Screening crystals that contain caesium by effective hole mass

This entry identifies which of 15 crystals that contain caesium has an effective hole mass of 2.385 mₑ, within 0.100 mₑ. It calculates the effective hole mass for one candidate at a time with mBJ in VASP. The crystal structures come from an earlier relaxation with a different method, PBEsol.

The table below lists the minimum direct gap for each candidate, taken from earlier calculations.

| candidate | structure | minimum direct gap (eV) |
|---|---|---|
| CsTlF2 | P4/mmm | 4.7 |
| CsInP2S6 | Imm2 | 1.9 |
| Cs2O | R-3m | 3.4 |
| CsRbSn2I6 | P4/mmm | 0.5 |
| CsAgF2 | P4/mmm | 4.8 |
| Cs2HgSnTe4 | I-42m | 1.5 |
| Cs2LiIrC6N6 | Fm-3m | 6.3 |
| CsCdP3O6 | R3 | 5.3 |
| CsAgPb2I6 | P4/mmm | 2.4 |
| Cs2PtS2 | Immm | 2.2 |
| Cs4PdPtC4 | P-3m1 | 1.7 |
| Cs3LiGe4 | Pnma | 1.4 |
| CsRbPb2I6 | P4/mmm | 1.8 |
| Cs2GaInSe4 | I-42m | 2.9 |
| Cs2SnPbI6 | P4/m | 1.2 |

In earlier results for crystals that contain caesium, the effective hole mass is mostly larger when the minimum direct gap is larger. The candidates are chosen with this in mind. The first result, for CsCdP3O6, is 1.415 mₑ. That is too low, so the next candidate has a larger minimum direct gap: Cs2LiIrC6N6, with a minimum direct gap of 6.3 eV. It gives 2.352 mₑ. This crystal is the one the search looks for, so the search stops here.